**Locating the share of Li replaced by Na at which LiNbO3 (R-3) attains a target mean nearest-neighbour distance**

Objective: the share of Li replaced by Na at which LiNbO3 (R-3) has a mean nearest-neighbour distance of 1.9935 Å, to within 0.0020 Å. Method: SevenNet-l3i5 as implemented in SevenNet 0.13.0. Calculations are available only at the following settings: 0, 25, 50, 75 and 100 %.

At 0 %, the initial calculation yields 1.9664 Å. With the first result, obtained at the end of the range, lying below the target, the remaining candidates all lie on one side. 50 % follows and yields 1.9930 Å. This lies within the tolerance, and the search ends.